Our goal is a density of 4.75 g/cm³ for SnS (Imm2), within 0.03 g/cm³, and the setting we can change is the biaxial strain in the (010) plane. We find it by running rev-vdW-DF2 calculations in VASP. The settings available to us are limited to -2.4, -1.2, 0, +1.2 and +2.4 %, so the search has to stay within these values.

To start, we run the calculation at 0 %. It gives 5.09 g/cm³.

The value so far is too high. We know that stretching a crystal usually lowers its density, so the next setting should lie on the side this points to. We try +2.4 %, which gives 4.77 g/cm³. We have reached 4.75 g/cm³ within the tolerance, and the search ends here.